## A crystal with the wanted elastic constant C33 among crystals that contain arsenic

Task: among 10 crystals that contain arsenic, locate one whose elastic constant C33 lies within 5.00 GPa of 118.19 GPa. Each candidate gets its own PBEsol calculation in VASP.

The table lists the mean nearest-neighbour distance of every candidate, taken from earlier calculations.

| candidate | structure | mean nearest-neighbour distance (Å) |
|---|---|---|
| KSr2AsCl2 | P-6m2 | 3.1005 |
| ZnSiAs2 | I-42d | 2.3879 |
| AlAsO4 | P3_221 | 1.7065 |
| RbSr2AsBr2 | P-6m2 | 3.2143 |
| GaInBiAs | R3m | 2.5732 |
| CaCd2As2 | P-3m1 | 2.7609 |
| TaAs | I4_1md | 2.5967 |
| ScAlAs2 | P4/mmm | 2.6614 |
| BaCd2AsP | P4mm | 2.7491 |
| GaBAs2 | P-4m2 | 2.2098 |

Among crystals that contain arsenic, a larger mean nearest-neighbour distance mostly goes with a lower elastic constant C33, according to earlier results. The search uses this to pick candidates.

First candidate: BaCd2AsP. Its elastic constant C33 comes out at 68.27 GPa. Below target, so a smaller mean nearest-neighbour distance is next: ZnSiAs2 (2.3879 Å) gives 113.18 GPa. We fit a straight line to the last two results and find a mean nearest-neighbour distance of about 2.3476 Å. Among the rest, GaBAs2 (2.2098 Å) is nearest. It gives 180.20 GPa. The search ends with no match after three runs. Judging by the results and the guiding rule, the wanted mean nearest-neighbour distance lies between 2.2098 Å and 2.3879 Å, but the untried candidates offer nothing there. The best result remains 113.18 GPa for ZnSiAs2.